Strain along [111] under uniaxial stress as a handle on the volume per atom of CaF2 (fluorite)

We look for the strain along [111] under uniaxial stress that gives CaF2 (fluorite) a volume per atom of 13.213 Å³, within 0.005 Å³, using PBEsol calculations in VASP 6.6.1. Keep in mind that calculations are possible at -2.25, -1.5, -0.75 and 0 % only.

Starting at 0 %, the result is 13.317 Å³. So far the result is too high, and it is known that stretching a crystal usually gives it more volume. The search therefore continues with -1.5 % and obtains 13.250 Å³. Taking a straight line through the last two points, the target falls at about -2.33 %. Running at the nearest setting, -2.25 %, gives 13.216 Å³. This result lies within the tolerance, and the search ends here.